**The maximum zone-centre phonon frequency without LO shift across crystals of four elements and the search for a desired value**

Among 13 crystals of four elements, we seek one whose maximum zone-centre phonon frequency without LO shift is 342.83 cm⁻¹ within 20.00 cm⁻¹, calculating candidates one by one with PET-OMat-S in UPET.

For each candidate, the mean atomic mass is available beforehand, as shown below.

| candidate | mean atomic mass (u) |
|---|---|
| Co2NiPdGe4 (Pm) | 71.7 |
| CaZnNiP2 (I-4m2) | 45.2 |
| CaAlCuAs2 (Pmmm) | 56.1 |
| BaTiAg2S4 (I222) | 66.1 |
| YScBN3 (Imm2) | 31.1 |
| Cd2Ge2Te3Se (Pmmm) | 104.0 |
| Mn2CdHgS4 (P3m1) | 68.9 |
| PtIrWMo (Pmm2) | 166.8 |
| AlGaIn6N8 (P3m1) | 56.1 |
| Ge3TeSeS (P3m1) | 76.1 |
| Nb3Co2NiSi3 (P3m1) | 59.9 |
| LiZnPS4 (I-4) | 33.1 |
| CrW2MoN4 (Cm) | 71.5 |

Earlier results for crystals of four elements show that those with a higher mean atomic mass mostly have a lower maximum zone-centre phonon frequency without LO shift, and this guides the choice of candidate.

The first candidate is Co2NiPdGe4, whose maximum zone-centre phonon frequency without LO shift comes out at 286.14 cm⁻¹. This is too low, so a crystal with a lower mean atomic mass is taken next: Nb3Co2NiSi3, whose mean atomic mass is 59.9 u. It gives 351.92 cm⁻¹. This is the crystal that was sought, and the search ends after two runs.